To find a mean nearest-neighbour distance of 1.71 Å, within 0.02 Å, among 13 crystals that contain germanium, I ran GFN1-xTB calculations in tblite 0.8.0 for one candidate after another. Each candidate's mean atomic mass, which was available beforehand, is given below.

```
candidate	mean atomic mass (u)
Si3Ge11Sn2 (Pm)	70.0
Si5GeSn2 (Cmm2)	56.3
Ge2Sn (I-4m2)	88.0
Ge5C (P-62m)	62.5
Si4Ge3Sn3 (Imm2)	68.6
Si3Ge2SnC2 (Pm)	46.5
SiGe9 (R3m)	68.2
GeC3 (P-6m2)	27.2
Ge3Sn2 (Cm)	91.1
NbSi4Ge6Sn (C222)	63.3
TiSi2Ge4Sn (P-42m)	64.2
Si2GeSn (R3m)	61.9
Ge7Sn (P-43m)	78.4
```

As a guide, earlier results for crystals that contain germanium suggest that a higher mean atomic mass usually goes with a larger mean nearest-neighbour distance, and candidates are chosen on that basis.

1. The calculation for Si3Ge11Sn2, the first candidate, gives 2.48 Å.
2. That is too high, so the next candidate should have a lower mean atomic mass: GeC3, at 27.2 u. It gave 1.72 Å.

This is the crystal in question, and the search ends after two runs.